LDA calculations in CP2K 2026.2 are used to identify, among 17 films that contain sulfur, a crystal whose ionisation energy equals 7.35 eV within 0.07 eV. One candidate is calculated at a time.

The band gap of each candidate, as known from earlier calculations, is listed in the following table.

| candidate | crystal structure | film | band gap (eV) |
|---|---|---|---|
| SnS(010) | Pnma | 8.1 Å | 0.90 |
| Ga2S3(010) | Cc | 6.3 Å | 1.85 |
| CdZnS2(11-20) | P3m1 | 7.9 Å | 2.09 |
| Hg2TeS(11-20) | R3m | 6.6 Å | 0.81 |
| PbSnS2(110) | P4/mmm | 5.9 Å | 1.33 |
| CdS(10-10) | NiAs type | 13.2 Å | 0.54 |
| GaInSeS(100) | Pmn2_1 | 5.8 Å | 0.60 |
| Zn3Cd2Se2S3(11-20) | R3m | 7.9 Å | 2.01 |
| ZrSO(001) | P2_13 | 5.6 Å | 2.21 |
| LaSO(110) | Cmce | 8.1 Å | 1.82 |
| Zn2SeS(11-20) | R3m | 3.9 Å | 2.71 |
| PbS(110) | rock salt | 12.5 Å | 0.84 |
| Cu6Ag2SO3(0001) | – | 12 Å, S at the surface | 0.97 |
| AlTlSeS(11-20) | R3m | 7.3 Å | 0.85 |
| ZnS(10-10) | P6_3mc | 10.9 Å | 0.92 |
| CaSO4(100) | Cmcm | 3.5 Å | 5.06 |
| MgZnSeS(11-20) | P3m1 | 8.1 Å | 2.53 |

The choice of candidates is guided by earlier results for films that contain sulfur, in which those with a larger band gap mostly show a higher ionisation energy. Calculation of the first candidate, AlTlSeS(11-20), gives 5.56 eV. The result lies below the target, and the next candidate is therefore MgZnSeS(11-20), whose band gap is larger at 2.53 eV. A value of 6.20 eV is obtained. A larger band gap is sought next because the value is too low, and CaSO4(100), with a band gap of 5.06 eV, gives 7.37 eV. This crystal is therefore the one sought, and the search was ended after three runs.